At which biaxial strain in the (001) plane does the volume per atom of Cd2TeS (P-4m2) come to 30.81 Å³, within 0.02 Å³? Calculations with PET-OMat-S in UPET give the answer. Keep in mind that runs exist for -0.75, 0, +0.75 and +1.5 % only.

Starting at +0.75 %, we obtain 31.14 Å³.

Given that the value is too high and that stretching a crystal usually gives it more volume, the appropriate next setting is 0 %. It yields 30.98 Å³.

A linear estimate from the last two runs puts the target near -0.80 %. We use the closest available setting, -0.75 %, and get 30.82 Å³.

With this result the target of 30.81 Å³ is met, and the search ends.